Target for this search: a minimum optical phonon frequency of 61.01 cm⁻¹, within 5.00 cm⁻¹, among 13 crystals of space group R3m. The candidates are calculated one by one with PBE in GPAW 26.7.0. The table below lists the volume per atom of the candidates, taken from previous calculations.

| candidate | volume per atom (Å³) |
|---|---|
| AgSbS2 | 24.08 |
| Al2TeC | 19.61 |
| MgSnN2 | 14.42 |
| MgGeN2 | 12.35 |
| MgSiN2 | 11.12 |
| SnPbTe3 | 33.49 |
| Si7Ge3 | 21.45 |
| GaSbAs2 | 30.15 |
| InBP2 | 18.49 |
| LiGaSe2 | 24.19 |
| GaInBiAs | 31.32 |
| In2CS | 21.45 |
| LiBTe2 | 23.78 |

Among crystals of space group R3m, a larger volume per atom has in earlier results mostly gone with a lower minimum optical phonon frequency, and the selection is made accordingly.

Starting with MgGeN2, the result was 153.02 cm⁻¹.

Too high. Following the rule of thumb, LiBTe2 was chosen next for its larger volume per atom of 23.78 Å³, and it gave 26.65 cm⁻¹.

Too low. Following the rule of thumb, Al2TeC was chosen next for its smaller volume per atom of 19.61 Å³, and it gave 110.14 cm⁻¹.

The value lies above the target. The next calculation was for Si7Ge3, which has a larger volume per atom (21.45 Å³), and the result was 58.12 cm⁻¹.

The result matches the target of 61.01 cm⁻¹, so this is the crystal that was looked for. The search took four runs.